## Finding a wanted bulk modulus among crystals of space group Cm that contain carbon

Here we go through 10 crystals of space group Cm that contain carbon, calculating the bulk modulus of one at a time with SevenNet-0 in SevenNet, until one reaches 173 GPa within 7 GPa. For each candidate the formation energy is already known from earlier calculations:

```
candidate   formation energy (eV/atom)
Ti6TaVC4                        -0.670
TaNb5C3N3                       -0.788
ZrTa5Si3C3                      -0.550
Ge3SnPb3C                        0.563
Si6GeC3                          0.301
Si10GeSn4C                       0.217
GePb4C3                          0.689
Ta2Nb4C3                        -0.567
ZrSiC2                          -0.129
TaSi5Ge3C3                       0.112
```

Among crystals of space group Cm that contain carbon, a higher formation energy has in earlier results mostly gone with a lower bulk modulus, and we use this to pick the next candidate.

1. For TaNb5C3N3, the first candidate, the bulk modulus is 296 GPa.
2. Too high, so we pick a higher formation energy. For TaSi5Ge3C3, with 0.112 eV/atom, we get 110 GPa.
3. From the last two results, a linear estimate suggests a formation energy of about -0.193 eV/atom. We take ZrSiC2, the nearest remaining crystal at -0.129 eV/atom, and get 172 GPa.

The search ends here, since this crystal is the one sought.